Search over the biaxial strain in the (0001) plane for Si5SnC6 (P3m1), target minimum direct gap 2.608 eV, tolerance 0.009 eV. Method PBE, program VASP. Only the following settings are open for runs: -2.4, -1.2, 0, +1.2 and +2.4 %.

Initial setting −2.4 %. Result: 2.021 eV.
The starting setting was the end of the available range, and its value was too low. The search can move in one direction only. Next: −1.2 %, giving 2.302 eV.
From a linear estimate through the last two points, the target lies at about +0.1 %. The nearest setting available is 0 %, which gives 2.536 eV.
The step was in the right direction but fell short. At +2.4 % the result is 2.605 eV.
That meets the target 2.608 eV within tolerance. Search stopped after four runs.